I wanted to find the biaxial strain in the (001) plane at which the density of PtSnTe2S2 (P2/m) reaches 7.13 g/cm³, within 0.01 g/cm³, using PBEsol calculations in GPAW 26.7.0. The available settings are limited to -1.5, -0.75, 0, +0.75 and +1.5 %, and I have no runs at any other value.

At 0 %, the first result was 7.27 g/cm³. At this point the result is too high. I know that stretching a crystal usually lowers its density, so the next setting to try is +0.75 %. It gave 7.20 g/cm³. A straight line through the last two runs reaches the target at about +1.50 %. The nearest available setting is +1.5 %, which gave 7.13 g/cm³. The result lies within the tolerance of the target, so no further runs are needed.